Calculations with PBE in the unnamed plane-wave code were made to find at which thickness of a film with (101) faces the net spin moment per atom of CrSb2 (I4/mcm) would come to 0.76 μB, with a tolerance of 0.02 μB. Only the settings 4.3, 6.5, 8.6 and 10.8 Å were open to calculation.

The search began at 6.5 Å, where the value came out at 0.96 μB.

The value was too high. Since one run alone did not indicate the direction, a second one followed at 4.3 Å, giving 1.26 μB.

The last step had gone the wrong way, so the next run was made on the other side, at 10.8 Å. It gave 0.76 μB.

This result met the target of 0.76 μB within the tolerance, which ended the search after three runs.